To determine the pressure that gives GeSnTeS (P4/mmm) a volume per atom of 25.3 Å³ (within 0.1 Å³), I performed calculations with r2SCAN in GPAW 26.7.0. The available data are limited to the settings 0, 1, 2 and 3 GPa.

I started the search at 0 GPa, where the value comes out as 25.8 Å³.

The search has so far produced a value that is too high. As pressure lowers the volume per atom, the setting to try next is 2 GPa. Its result is 24.9 Å³.

On a linear estimate from the last two runs, the target lies at about 1.1 GPa. The next run was therefore at 1 GPa, which is as close as the settings allow, and it gives 25.3 Å³.

This lies within the tolerance of the target, so I end the search here, after three runs.